Ti4TaAlGa4 (C2/m): adjusting the strain along [001] under uniaxial stress to reach a set volume per atom

The task in this exercise is to find the strain along [001] under uniaxial stress that brings the volume per atom of Ti4TaAlGa4 (C2/m) to 16.03 Å³, to within 0.01 Å³, using PBE as implemented in GPAW 26.7.0. Calculations are available only at the following settings: -2, -1, 0, +1 and +2 %.

The first run, at −2 %, gives 15.91 Å³. Recall that stretching a crystal usually gives it more volume. The value so far being too low, the next run takes −1 %, and the result is 15.97 Å³. Fitting a straight line to the last two results puts the target at roughly 0.0 %. Running at 0 %, the nearest setting, gives 16.03 Å³. Here the result meets the target within the tolerance, and the search is complete after three runs.